The search varies the share of Cr replaced by Mo until the mean nearest-neighbour distance of NbCr2 (cubic Laves) matches 2.676 Å within 0.007 Å, using r2SCAN in the unnamed plane-wave code. Runs are possible at 0, 25, 50, 75 and 100 % only.

The first run, at 100 %, gives 2.778 Å. The first result, from a setting at the end of the range, lies above the target. The remaining settings all lie on one side, and the search picks 50 % from them. This run returns 2.659 Å. Since the results at 50 % and 100 % bracket the target, the search continues at 75 %, between the two. This gives 2.695 Å. No available setting meets the target of 2.676 Å. It lies between the results for the neighbouring settings 50 % and 75 %, neither of which comes close enough. The nearer one, 50 %, gives 2.659 Å, and linear interpolation places the target near 62 %.